**Finding the pressure that gives Ga2AsP (R3m) a chosen lattice parameter c**

We look for the pressure at which the lattice parameter c of Ga2AsP (R3m) reaches 19.599 Å within 0.008 Å, and answer this with CHGNet 0.3.0 calculations in the chgnet package. Only the settings 0, 0.5, 1, 1.5 and 2 GPa are open to calculation.

Our first run uses 0 GPa and returns 19.665 Å. The value so far is too high. Since pressure usually shortens the lattice parameters, the next run moves to 0.5 GPa, which gives 19.639 Å. The last two runs, joined by a straight line, point to about 1.27 GPa. At 1.5 GPa, the nearest available setting, the result is 19.549 Å. A straight line through the last two runs reaches the target at about 0.94 GPa. The nearest available setting is 1 GPa, and it gives 19.600 Å. The value falls within the tolerance, and the search concludes here.